### Share of Ti replaced by Ta as a route to a target linear thermal expansion coefficient at 300 K in TiB2 (P6/mmm)

For TiB2 (P6/mmm), we seek the share of Ti replaced by Ta at which the linear thermal expansion coefficient at 300 K comes to 4.8 ×10⁻⁶/K within 0.1 ×10⁻⁶/K, using PBEsol calculations in Quantum ESPRESSO. Calculations are available only at 0, 33.3, 66.7 and 100 %, so the answer must be chosen from these settings.

The search begins at 100 % with a value of 6.0 ×10⁻⁶/K.

The value from the first run, made at a limiting setting, exceeds the target. The search therefore continues on the only side left, where 33.3 % gives 4.8 ×10⁻⁶/K. This meets the target of 4.8 ×10⁻⁶/K within the tolerance, and no further runs are needed.